Identifying a crystal with a given electron affinity among films that contain tellurium

Using HSE06@PBE in GPAW, we calculate the electron affinity of 11 films that contain tellurium one by one until a value of 3.43 eV, within 0.04 eV, is found. Relaxation of the crystal structures had been carried out earlier, with PBE.

Values of the band gap are already available for all candidates from earlier calculations and are summarized in the following table.

| candidate | crystal structure | film | band gap (eV) |
|---|---|---|---|
| Zn4TeS3(10-10) | – | 13 Å, Te at the surface | 1.5 |
| Ga2Te3(010) | Cc | 6.4 Å | 1.2 |
| Cd2TeSe(11-20) | R3m | 9.1 Å | 1.9 |
| Zn3Te2S(010) | Cm | 18.9 Å | 1.9 |
| HgTe(10-10) | P3_221 | 9.6 Å | 1.2 |
| ZnTe(110) | zinc blende | 6.5 Å | 2.4 |
| Ge5Te4S(010) | Cm | 6.2 Å | 1.1 |
| Mg3Te2Se(10-10) | P6_3mc | 7.8 Å | 3.0 |
| BeCdHgTe3(11-20) | P3m1 | 4.5 Å | 2.6 |
| Al2TeC(11-20) | R3m | 5.5 Å | 0.9 |
| ZnBe3TeSe2S(010) | Cm | 3.8 Å | 2.6 |

Among films that contain tellurium, a larger band gap has mostly gone together with a smaller electron affinity in earlier results, and the choice of candidates is guided by this. The search begins with Cd2TeSe(11-20). Its electron affinity is 4.03 eV. Because this is too high, the search moves to Mg3Te2Se(10-10), a crystal with a larger band gap of 3.0 eV. Its result is 3.20 eV. Because this is too low, the search moves to ZnBe3TeSe2S(010), a crystal with a smaller band gap of 2.6 eV. Its result is 3.45 eV. With this result, the crystal sought has been found, after three runs in total.